## Adjustment of biaxial strain in its plane to reach a specified mean nearest-neighbour distance for GaIn2Se4 (single layer)

The biaxial strain in its plane at which the mean nearest-neighbour distance of GaIn2Se4 (single layer) reaches 2.5805 Å, within 0.0020 Å, is determined from PBEsol calculations performed with VASP 6.6.1. Calculations were restricted to -1.5, 0, +1.5 and +3 %.

At 0 %, a value of 2.5683 Å is obtained.

Because stretching a crystal usually moves its atoms apart and the current value was too low, +3 % was chosen for the next run, giving 2.5847 Å.

The results at 0 % and +3 % lie on either side of the target, so +1.5 % is chosen next. It yields 2.5760 Å.

No setting meets the tolerance. The neighbouring settings +1.5 % and +3 % give results either side of the target of 2.5805 Å, but neither lies close enough. The nearer is +3 %, with 2.5847 Å, and a straight line between the two results reaches 2.5805 Å at about +2.3 %.

The following table gives all runs described above, in the sequence in which they were carried out.

| strain (%) | mean nearest-neighbour distance (Å) |
|---|---|
| 0 | 2.5683 |
| 3 | 2.5847 |
| 1.5 | 2.5760 |